We look for the pressure at which GaCo4Ge3 (Pmc2_1) has a volume per atom of 12.925 Å³, within 0.020 Å³. The runs use PBE in VASP. Admissible settings: 0, 1.5, 3, 4.5 and 6 GPa. No intermediate values can be computed.

At 1.5 GPa, the first run yields 13.161 Å³. The current result is too high. It is known that pressure lowers the volume per atom. The search therefore moves to 3 GPa, which yields 13.034 Å³. A straight line through the last two runs reaches the target at about 4.3 GPa. The nearest available setting is 4.5 GPa, which gives 12.914 Å³. The result lies within the tolerance, and the search stops here, after three runs.